## Looking through crystals that contain germanium for a target effective hole mass

Among 12 crystals that contain germanium, one with an effective hole mass of 0.5 mₑ, within 0.1 mₑ, is wanted. The calculations are done with LAK in VASP 6.6.1, candidate by candidate. The structures used here come from an earlier relaxation with PBEsol, not with the method of the present calculations. From earlier calculations, the candidates have the following values of band gap.

| candidate | band gap (eV) |
|---|---|
| Si7Ge (R3m) | 1.1 |
| ZrTiGe2O6 (R3m) | 2.7 |
| Si5Ge5PbC (Cm) | 0.3 |
| K2Ge2I3Br3 (Cm) | 0.6 |
| HfSiGeN4 (P2_1/m) | 2.9 |
| Al2GeSnO6 (R3) | 1.9 |
| Au2GeO2 (C2/c) | 1.2 |
| Mg6SiGeSn (Imm2) | 0.5 |
| Si3GePb2C6 (P31m) | 1.8 |
| Cs2Ge2I3Br3 (Cm) | 0.5 |
| AlInGeSnO6 (R3) | 2.0 |
| SiGe (R-3m) | 1.0 |

For crystals that contain germanium, a larger band gap has mostly gone together with a larger effective hole mass in earlier results, and this helps us decide which candidate to try.

First, we calculate ZrTiGe2O6. The result is 1.4 mₑ. Too high. The next choice is Si3GePb2C6, with a smaller band gap of 1.8 eV, and it yields 0.4 mₑ. The search ends here, as this crystal matches what we were looking for.